### Which biaxial strain in the (0001) plane gives Al4GaInN6 (P3m1) the wanted band gap

PBEsol calculations in VASP 6.6.1 are used to find the biaxial strain in the (0001) plane that gives Al4GaInN6 (P3m1) a band gap of 1.41 eV. A result within 0.01 eV counts as a match. The choice of setting is limited to -0.75, 0, +0.75 and +1.5 %.

The first run, at +0.75 %, gives 1.46 eV. The value lies above the target. A second point is needed. At 0 %, the result is 1.41 eV. This is within the tolerance of the target. The search ends.